The pressure at which the Young's modulus of CdS (wurtzite) reaches 41 GPa, within 1 GPa, was determined from PBEsol calculations performed with VASP. No runs are possible at settings other than 0, 1.5, 3, 4.5 and 6 GPa.

A first run at 0 GPa gave 47 GPa. The first run sat at the edge of the available settings and exceeded the target. The search therefore moved inward to 1.5 GPa, where the result was 45 GPa.

A straight line through the last two runs reaches the target at about 4.5 GPa. The nearest available setting, 4.5 GPa, gave 37 GPa. A linear estimate based on the last two results places the target near 3.0 GPa. The closest available setting is 3 GPa, at which 41 GPa was obtained. This result agrees with the target within the tolerance, so that no further runs were required.